Finding the share of As replaced by Bi that gives YAs (rock salt) a chosen density

We want to know the share of As replaced by Bi at which YAs (rock salt) has a density of 8.2 g/cm³, to within 0.1 g/cm³. The runs below were done with PBEsol in GPAW. Calculations are available only at the following settings: 0, 25, 50, 75 and 100 %.

A first calculation at 75 % yields 7.7 g/cm³. Too low. Since one point says nothing about the direction, we make a second run at 50 %, which gives 7.1 g/cm³. The last two runs, joined by a straight line, point to about 96 %. The nearest available setting is 100 %. It gives 8.2 g/cm³. This meets the target within the tolerance. In total the search took three runs.